Finding the biaxial strain in the (0001) plane that gives Zn2SiSnO6 (R3) a chosen band gap

For Zn2SiSnO6 (R3), the band gap should reach 2.08 eV, give or take 0.03 eV. The setting varied is the biaxial strain in the (0001) plane, and each run uses PBE+SOC in SIESTA. Before these calculations, all structures had been relaxed with PBEsol. Runs are available only at the following settings: -1.2, 0, +1.2 and +2.4 %.

The search starts at −1.2 %, which gives 2.63 eV. Since the first value, taken at one end of the available settings, was too high, the remaining candidates all lie on a single side. Next comes +1.2 %, and it gives 2.27 eV. Drawing a straight line through the last two results puts the target near +2.5 %. The closest setting on offer is +2.4 %, and it gives 2.07 eV. That is within the tolerance of the target, so the search ends after three runs in total.